**Tuning the band gap of AlCdSbTe (R3m) by share of Al replaced by Ga**

At which share of Al replaced by Ga does AlCdSbTe (R3m) have a band gap of 0.849 eV, within 0.080 eV? This is determined with r2SCANh calculations in VASP 6.6.1. Crystal structures were relaxed beforehand with HSE06. The available settings are limited to 0, 33.3, 66.7 and 100 %. No other values can be run.

Starting at 0 % gives 1.909 eV.

The first run already used a setting at the end of the range, and its value came out too high. That leaves only the settings on one side of it, so the next run uses 66.7 %. It gives 1.093 eV.

The last two runs, joined by a straight line, meet the target at roughly 87 %. The next run is at 100 %: 0.705 eV.

Look at 66.7 % and 100 %. No other setting lies between them. The target of 0.849 eV falls between their results. But both results miss the tolerance. So the search ends with 100 % as the closest, at 0.705 eV. Drawing a straight line between the two results gives about 88 %.